Tuning the density of SiC (zinc blende) by varying the share of Si replaced by Sn

A value of the share of Si replaced by Sn is looked for at which the density of SiC (zinc blende) lies within 0.2 g/cm³ of 6.3 g/cm³. The calculations are done in VASP 6.6.1 with r2SCAN. It should be kept in mind that runs are possible at 0, 25, 50, 75 and 100 % and at no other settings.

To begin with, a calculation is made at 25 %. It gives 4.5 g/cm³.

The result is too low, but with only one run it is not known which way the setting should be changed. A second run is therefore made at 0 %, and 3.2 g/cm³ is obtained.

By a linear estimate through the last two points, about 60 % would be needed. The run is therefore made at 50 %, the nearest available setting, and gives 5.5 g/cm³.

From the last two runs, a straight line gives about 67 % for the target. The closest available setting, 75 %, is chosen, and 6.2 g/cm³ is found.

This is within the tolerance, so the search is complete.